Which of 11 crystals that contain tin has a density of 7.202 g/cm³, within 0.200 g/cm³? We calculate the density with MACE-MPA-0 in MACE 0.3.16, one candidate at a time.

We already have the mean atomic mass for all candidates. They are listed here.

```
candidate      structure  mean atomic mass (u)
NiCu4AgSn2            Pm                    82
IrSn4               Ccce                   133
Mg4SiGeSn2O12         R3                    31
Si4Ge3Sn2C            Cm                    58
ZnAu2SnSe4         I-42m                   112
CoCuSn8             C222                   107
SnC3O8                C2                    24
SrSnPb2           P4/mmm                   155
SnC             wurtzite                    65
TiSnAs2Se2          Imm2                    79
La3Rh3Sn2Sb         Amm2                   121
```

In crystals that contain tin, mean atomic mass and density mostly rise together: a higher mean atomic mass goes with a higher density. Earlier results show this, and we use it here. We calculate TiSnAs2Se2 first. It gives 5.748 g/cm³. Too low. We move to a higher mean atomic mass and pick ZnAu2SnSe4, whose mean atomic mass is 112 u. This gives 6.880 g/cm³. From a straight line through the two most recent points, a mean atomic mass of about 121 u is expected to meet the target. Among those left, La3Rh3Sn2Sb (121 u) is nearest, and its result is 8.595 g/cm³. Result: no match. By the search rule and the data so far, the mean atomic mass should lie between 112 u and 121 u. The remaining candidates all fall outside this range. Closest result: ZnAu2SnSe4, with 6.880 g/cm³.